Among 11 crystals of two elements, which one reaches a band gap of 6.39 eV, to within 0.30 eV? Candidates are calculated one by one with r2SCAN in the unnamed code.

The following table gives the known mean atomic mass for every candidate.

\begin{tabular}{lrr}
\hline
candidate & structure & mean atomic mass (u) \\
\hline
YFe2 & Fd-3m & 67 \\
CF4 & C2/c & 18 \\
PbTe & I4/mmm & 167 \\
Cs3Cl2 & P-3m1 & 94 \\
MgSe & wurtzite & 52 \\
SiO2 & Cmc2\_1 & 20 \\
PbTe & rock salt & 167 \\
RbBr & CsCl type & 83 \\
AlN & P6\_3mc & 20 \\
InAs & Fd-3m & 95 \\
KBr3 & Cu3Au type & 70 \\
\hline
\end{tabular}

Earlier results for crystals of two elements show that those with a higher mean atomic mass mostly have a smaller band gap. This guides the choice of the next candidate. The first candidate is Cs3Cl2, and its band gap comes out as 0.00 eV. Below target. The next choice is CF4, with a lower mean atomic mass of 18 u, giving 10.44 eV. The last two results, on a straight line, call for a mean atomic mass near 47 u. MgSe comes closest with 52 u and gives 3.35 eV. The result is below the target. I turn to a crystal with a lower mean atomic mass, SiO2 (20 u), which gives 6.48 eV. That matches the target of 6.39 eV, and the search stops after four runs.